Our aim is a lattice parameter a of 3.220 Å for TaMo (Cmmm), within 0.001 Å. The setting to vary is the share of Mo replaced by Fe, and each run is a PBE calculation in VASP 6.6.1. Runs can be done at 0, 6.25, 12.5 and 25 %, but not at any setting in between or beyond.

The search begins at 6.25 %, with a result of 3.223 Å. Since the result is too high and the direction is not yet known, we make a second run at 12.5 %. The result is 3.220 Å. This result is close enough, so no further runs are needed.